Selection of a crystal by Fermi velocity from crystals of two elements

The task was to identify which of 13 crystals of two elements has a Fermi velocity of 4.66 ×10⁵ m/s within 0.20 ×10⁵ m/s. The Fermi velocity was computed successively for individual candidates with BLYP in Quantum ESPRESSO. Structural relaxation had been carried out beforehand using PBEsol. The mean atomic mass of each candidate is already known and is listed below.

| candidate | structure | mean atomic mass (u) |
|---|---|---|
| TiS | wurtzite | 40.0 |
| Co3Cu | P-6m2 | 60.1 |
| PdPt3 | Pmmm | 172.9 |
| TiS | NiAs type | 40.0 |
| FePd | P4/mmm | 81.1 |
| TaW2 | Fmmm | 182.9 |
| CrB2 | P6/mmm | 24.5 |
| NbMo3 | P4/mmm | 95.2 |
| FeCo | CsCl type | 57.4 |
| NiRu | P4/mmm | 79.9 |
| MoN | WC type | 55.0 |
| CuS | P4_2/mmc | 47.8 |
| CoRu | R-3m | 80.0 |

Earlier results for crystals of two elements show that those with a higher mean atomic mass mostly have a higher Fermi velocity. This trend was used to guide the choice among the candidates.

The first candidate, CrB2, gives a Fermi velocity of 2.54 ×10⁵ m/s.

With the value below the target, the search moved to CoRu, a crystal with a higher mean atomic mass (80.0 u), which gives 4.25 ×10⁵ m/s.

Fitting a straight line to the last two points, the target corresponds to a mean atomic mass near 93.3 u. NbMo3, at 95.2 u, is the nearest candidate left and yields 6.99 ×10⁵ m/s.

Linear estimation from the two most recent results points to a mean atomic mass of about 82.3 u. Among the remaining crystals, FePd, with 81.1 u, is closest and gave 4.78 ×10⁵ m/s.

As this value matches the target within the tolerance, the search ends with this crystal, after four runs in total.